At which pressure does the lattice parameter c of TiAl (P4/mmm) reach 4.19 Å, within 0.01 Å? This is determined by calculations with CHGNet 0.3.0 in the chgnet package. Calculations can be carried out at 0, 1.5, 3 and 6 GPa and at no other settings.

The search begins at 0 GPa, which gives 4.25 Å. Because pressure usually shortens the lattice parameters, and the value obtained so far is too high, the search was moved to 3 GPa. This run gave 4.19 Å. This falls within the tolerance, so no further settings were tried.